The question was at which strain along [010] under uniaxial stress the band gap of Cd2PbS3 (Cc) reaches 2.566 eV, within 0.001 eV. We answered it with HSE06@PBE calculations in GPAW. All calculations started from structures that had been relaxed with PBEsol. The possible settings were -3.6, -2.4, -1.2 and 0 %, and runs were restricted to these.

We started at 0 %, which gave 2.568 eV. After the first run at the end of the range gave too high a value, the only settings left were on one side of it. We ran -1.2 % next. The result was 2.566 eV. With 2.566 eV at -1.2 %, the 2.566 eV target was reached in two runs.